# Search of crystals of two elements for a crystal of given mean nearest-neighbour distance

The aim is to find, among 11 crystals of two elements, a crystal with a mean nearest-neighbour distance of 2.59 Å, to within 0.03 Å. Each candidate is calculated in turn with optPBE-vdW in VASP. Known values of the mean atomic mass for the candidates:

```
candidate,structure,mean atomic mass (u)
TaSi2,Fddd,79.0
SiI3,R-3,102.2
Zn3Pt,P-6m2,97.8
MgO,rock salt,20.2
CO,zinc blende,14.0
CaO,rock salt,28.0
BeO,rock salt,12.5
ZrTi,P-6m2,69.5
ZnSe,P6_222,72.2
SrO,rock salt,51.8
AlS,P6_3/mmc,29.5
```

Among crystals of two elements, a higher mean atomic mass has mostly gone with a larger mean nearest-neighbour distance in earlier results. This guides which candidate I try next. First, AlS: 2.33 Å. Since the value falls short, I move to a higher mean atomic mass and choose ZrTi (69.5 u). The result is 2.95 Å. The linear estimate from the last two runs is a mean atomic mass near 46.3 u. The closest remaining candidate is SrO, at 51.8 u. It gives 2.60 Å. The result is close enough to 2.59 Å. I take this crystal as the answer.